### Finding a crystal with a wanted band gap among crystals that contain arsenic

The aim is to find, among 10 crystals that contain arsenic, a crystal whose band gap is 1.57 eV within 0.10 eV. Each candidate is calculated in turn with r2SCAN+D3(BJ)-ATM in the unnamed plane-wave code. From earlier calculations, the mean nearest-neighbour distance of every candidate is already known.

```
candidate            mean nearest-neighbour distance (Å)
Al5SbAs4 (Imm2)                                     2.47
Zn3Al3SbAs2Se3 (Cm)                                 2.45
As4S3O3 (C2)                                        1.94
Al2InAsP2 (P3m1)                                    2.40
Ga2In2BiSbAs2 (Pm)                                  2.56
Ga4SbAsP2 (I-4)                                     2.40
GaAlAs2 (P-4m2)                                     2.45
In3Sb2As (Imm2)                                     2.70
CaAlAsO (P6_3mc)                                    2.07
In5As4P (I-4)                                       2.59
```

Within crystals that contain arsenic, mean nearest-neighbour distance and band gap mostly move in opposite directions in earlier results, with a larger mean nearest-neighbour distance giving a smaller band gap. This guides which candidate comes next.

Calculated first, Al2InAsP2 gives a band gap of 1.68 eV.

The result is too high. Next is Zn3Al3SbAs2Se3, whose mean nearest-neighbour distance is larger at 2.45 Å, and it gives 1.54 eV.

It is therefore the crystal that was sought, and no further candidates need checking.